The question here is the pressure at which NiCuRu (Imm2) attains a mean nearest-neighbour distance of 2.5185 Å, within 0.0010 Å, and it is answered by calculations with r2SCAN in VASP. Runs could be performed at 0, 2.5, 5, 7.5 and 10 GPa and at no other settings.

Starting at 0 GPa, the value obtained is 2.5287 Å.
The value so far was too high. Since pressure usually brings the atoms closer together, the next run moved to 2.5 GPa, which gave 2.5213 Å.
The last step went the right way but not far enough, so the next run is at 7.5 GPa, further on. It gives 2.5079 Å.
The target lies between the results at 2.5 GPa and 7.5 GPa, so the next run is at 5 GPa, between the two. It gives 2.5144 Å.
The search therefore ends without a match. Its closest result is 2.5213 Å, obtained with 2.5 GPa. The target of 2.5185 Å lies between the results for 2.5 GPa and 5 GPa, and a straight line through them would reach it at roughly 3.5 GPa.